The aim is to find, among 16 crystals of space group Cm that contain selenium, one with a Debye temperature of 155.7 K to within 6.0 K. Each candidate was calculated in turn with Stillinger-Weber in LAMMPS.

The volume per atom of each candidate is already known from earlier calculations:

```
candidate       volume per atom (Å³)
Zn3Cd2SeS4                    22.376
ZnCd4Se4S                     25.999
Cd2SeS                        26.230
Hg4TeSe2S                     28.607
Zn6Se5S                       22.302
Hg2SeS                        26.576
Zn2Cd2SeS3                    22.913
Zn3Cd5Te2Se2S4                25.715
ZnCd4Te2Se2S                  28.274
Cd6Te5Se                      32.870
Zn2Cd3HgSe6                   26.020
Zn2HgSeS2                     22.614
ZnHgSe2                       25.309
Zn5SeS4                       20.519
Hg4TeSe3                      29.469
Hg4Se3S                       27.345
```

Earlier results for crystals of space group Cm that contain selenium suggest that the Debye temperature is mostly lower where the volume per atom is larger, and the search uses this as a guide.

For Hg4Se3S, the first candidate, the Debye temperature is 174.0 K.

That is too high, so next is a crystal with a larger volume per atom: ZnCd4Te2Se2S, at 28.274 Å³. It gives 234.9 K.

For ZnCd4Te2Se2S the value went the wrong way despite the rule of thumb, which shows that the volume per atom does not decide everything. We carried on. To bring the value down, Hg4TeSe3 was calculated next, its volume per atom being 29.469 Å³ and thus larger. The result was 156.7 K.

This meets the target of 155.7 K, so it is the crystal in question.